# Finding a crystal with a chosen maximum zone-centre phonon frequency without LO shift among crystals of space group P3m1

Among 11 crystals of space group P3m1, one is sought whose maximum zone-centre phonon frequency without LO shift is 346.7 cm⁻¹ within 20.0 cm⁻¹. Calculations with GFN1-xTB in tblite are run on one candidate after another. Earlier calculations give the volume per atom for each candidate:

| candidate | volume per atom (Å³) |
|---|---|
| Si4GeC5 | 11.48 |
| Si3Ge13 | 23.87 |
| Ga5InSbN5 | 15.00 |
| NbW3Se2S6 | 17.24 |
| SiSn2 | 29.76 |
| Al2Ga4SbAs5 | 24.06 |
| Al3Ga3SbP5 | 22.63 |
| AlGa3SbP3 | 23.36 |
| NbMo3Se4S4 | 18.16 |
| Ge4PbC3 | 16.86 |
| Ti7SiC8 | 11.31 |

We can use a trend seen before in crystals of space group P3m1: a larger volume per atom mostly comes with a lower maximum zone-centre phonon frequency without LO shift. It points to the next candidate.

We start with Ga5InSbN5 and get 524.8 cm⁻¹. The last result sits above the target. Next comes NbMo3Se4S4, with its larger volume per atom of 18.16 Å³, and it gives 368.0 cm⁻¹. That is too high, so next is a crystal with a larger volume per atom. This is Al3Ga3SbP5, at 22.63 Å³, and it gives 458.4 cm⁻¹. The rule of thumb fails for Al3Ga3SbP5, whose result moved away from the target. The volume per atom is clearly not the whole story. Since the result is too high, we turn to Al2Ga4SbAs5, which has a larger volume per atom (24.06 Å³). It gives 333.8 cm⁻¹. That matches 346.7 cm⁻¹ within the tolerance, so this is our crystal.